The task is to find, among 11 crystals of space group P4/mmm, a crystal whose density is 16.23 g/cm³ within 0.10 g/cm³. The calculations use MEAM in LAMMPS. They are done one candidate at a time.

The table gives the known mean atomic mass of each candidate:

```
candidate  mean atomic mass (u)
Cu3Pd                      74.3
LiMg                       15.6
MnFe3Ni12                  57.9
Mn4Co3Ni                   56.9
Mn3Co2Ni                   56.9
Mn2FeNi9                   57.8
MnFeCo6                    58.0
CoPd                       82.7
NiPt                      126.9
MnFeCo2                    57.2
Mn3Fe2Ni5                  57.0
```

The trend holds within crystals of space group P4/mmm. Earlier results link a higher mean atomic mass to a higher density in most cases. So the mean atomic mass guides the choice.

Starting with CoPd, we obtain 10.63 g/cm³.

We are below the target. We pick a crystal with a higher mean atomic mass. That is NiPt, with 126.9 u, and it gives 16.21 g/cm³.

That crystal meets the target of 16.23 g/cm³. The search ends after two runs.